Which of 12 crystals of the Cu3Au type has a transverse speed of sound of 1.957 km/s, within 0.060 km/s? The transverse speed of sound is calculated for one candidate at a time with AM05 in VASP 6.6.1. The candidates, with their known mean atomic mass:

| candidate | mean atomic mass (u) |
|---|---|
| InIr3 | 173 |
| GaIr3 | 162 |
| CoPt3 | 161 |
| ScGa3 | 64 |
| Co3Pt | 93 |
| ScIn3 | 97 |
| NiPt3 | 161 |
| ScPt3 | 158 |
| MnNi3 | 58 |
| MnPt3 | 160 |
| Au3Pd | 174 |
| NiAu3 | 162 |

For crystals of the Cu3Au type, earlier results indicate that the transverse speed of sound mostly falls as the mean atomic mass rises: a higher mean atomic mass usually means a lower transverse speed of sound. This informs the selection. The first candidate, ScGa3, gives a transverse speed of sound of 2.716 km/s. To lower the result, ScIn3, with a higher mean atomic mass of 97 u, is calculated next: 1.968 km/s. This meets the target of 1.957 km/s within the tolerance, so the crystal is the one looked for.